**Selecting from crystals of space group Amm2 that contain oxygen by effective hole mass**

This section identifies which of 9 crystals of space group Amm2 that contain oxygen has an effective hole mass of 1.77 mₑ, within 0.06 mₑ. We calculated candidates one by one with r2SCAN in VASP. Earlier calculations give the band gap of every candidate. These values are listed below.

```
candidate,band gap (eV)
ZrHfGe2O6,2.81
Ca8Bi3SbO2,1.23
NbAlPb2O6,1.85
Ta2NbTl3B2O12,2.37
HfPbO3,3.12
NaScHf2O6,3.80
CsScHf2O6,3.94
Ca8Bi3PO2,1.36
HfTiAl4O10,3.60
```

Earlier results for crystals of space group Amm2 that contain oxygen show that those with a larger band gap mostly have a larger effective hole mass. We used this to guide the choice.

1. We began with HfTiAl4O10, which gives 1.07 mₑ.
2. The value is too low. The next candidate, CsScHf2O6, has a larger band gap of 3.94 eV and gives 1.84 mₑ.
3. A straight line through the last two results puts the target at a band gap of about 3.91 eV. Of the remaining candidates, NaScHf2O6 comes nearest (3.80 eV). It gives 1.74 mₑ.

Its value matches 1.77 mₑ within the tolerance, so this crystal is the one we looked for.